## Setting the shortest interatomic distance of HgTe (zinc blende) by varying the isotropic strain

The isotropic strain at which the shortest interatomic distance of HgTe (zinc blende) reaches 2.812 Å, within 0.006 Å, is sought by calculations with PBE in the unnamed code. No settings other than -3, -2.5, -2, -1.5, -1, -0.5, 0, +0.5, +1, +2 and +3 % were considered in the runs.

At +3 %, the first run yields 2.966 Å. So far the value is too high. 0 % is tried next, since stretching the lattice lengthens the bonds. It gives 2.880 Å. Linear estimation from the last two results gives about -2.37 %. At -2.5 %, the nearest setting available, 2.808 Å is obtained. The target of 2.812 Å is met within the tolerance, and the search is stopped.